I search for the biaxial strain in the (001) plane at which the band gap of Li2O (antifluorite) comes to 4.841 eV, accepting a deviation of 0.020 eV. Each run is a PBEsol calculation in FLEUR. Only the following settings can be computed: -2, -1, 0, +1 and +2 %.

My first calculation is at +2 %, and the result is 4.722 eV. Starting from the extreme setting gave a value that is too low, so I move inward to +1 %. The result is 4.797 eV. A straight line through the last two runs reaches the target at about +0.4 %. The nearest available setting is 0 %, which gives 4.878 eV. The target of 4.841 eV lies between the results for 0 % and +1 %, which are neighbouring settings, but neither result is within the tolerance. The closest is 0 %, with 4.878 eV. A straight line between the two results reaches the target at about +0.5 %.

Here is the full list of runs, kept in the order I ran them.

```
strain (%)  band gap (eV)
2                   4.722
1                   4.797
0                   4.878
```